We go through 10 crystals of three elements one at a time, computing the volume per atom with PBEsol in VASP, until one lands within 0.600 Å³ of 15.181 Å³.

The mean atomic mass is already known for every candidate:

| candidate | mean atomic mass (u) |
|---|---|
| In2Ni3Ag (P-6m2) | 85.6 |
| Ti2GaSi (P6_3/mmc) | 48.4 |
| CaMnO3 (R-3) | 28.6 |
| YTlTe2 (R-3m) | 137.1 |
| SiGe3Sn2 (P3m1) | 80.6 |
| LaPd2As2 (I4/mmm) | 100.3 |
| V3MoO6 (R3) | 34.5 |
| ScHgF4 (R-3m) | 53.6 |
| In3Ni3Sn2 (Pmm2) | 94.7 |
| YIn5N6 (P31m) | 62.3 |

Within crystals of three elements, earlier results show that a higher mean atomic mass mostly means a larger volume per atom. The search relies on this rule for these crystals only.

First candidate: SiGe3Sn2. Its volume per atom comes out at 26.156 Å³. We need a lower value and turn to V3MoO6, with a lower mean atomic mass of 34.5 u. It returns 9.675 Å³. We fit a straight line to the last two results and find a mean atomic mass of about 49.9 u. Among the rest, Ti2GaSi (48.4 u) is nearest. It gives 16.718 Å³. The search stops here after three runs. The results so far and the search rule put the wanted mean atomic mass between 34.5 u and 48.4 u, but none of the untried candidates falls in that range. The closest result is 16.718 Å³ for Ti2GaSi.